A target density of states near the Fermi level of 0.587 states/eV per atom, with a tolerance of 0.020 states/eV per atom, is set for CoPdO2 (R-3m). The required thickness of a film with (11-20) faces is located by calculations with LDA in GPAW 26.7.0. The available settings are limited to 4.2, 5.6, 7 and 8.4 Å.

A first run is made at 4.2 Å and gives 0.871 states/eV per atom. The first run was made at one end of the available settings, and its value was too high. Only settings on one side remain, so 5.6 Å was run next. It gave 0.688 states/eV per atom. The direction of the last step was correct, though not sufficient. At 7 Å, further along, 0.586 states/eV per atom is obtained. The target of 0.587 states/eV per atom is thereby met within the tolerance. No further runs are needed.